What pressure gives Na2O (antifluorite) the Grüneisen parameter we want?

The question here is which pressure brings the Grüneisen parameter of Na2O (antifluorite) to 1.41, within 0.01. We answer it with PBEsol calculations in VASP. Runs are possible at 0, 2.5, 5 and 7.5 GPa, and at no other settings.

We start at 7.5 GPa and get 1.29. The opening run sat at one end of the range of settings, and its value was too low. With only one direction left to explore, we move to 5 GPa, which produces 1.34. The last two runs, joined by a straight line, reach the target at roughly 1.5 GPa. So the next run is at 2.5 GPa, the nearest setting available, giving 1.41. This is close enough to the target of 1.41, and the search stops.

For reference, here are all the runs, in the order they were carried out.

```json
[
  {"pressure (GPa)": 7.5, "Grüneisen parameter at 300 K": 1.29},
  {"pressure (GPa)": 5, "Grüneisen parameter at 300 K": 1.34},
  {"pressure (GPa)": 2.5, "Grüneisen parameter at 300 K": 1.41}
]
```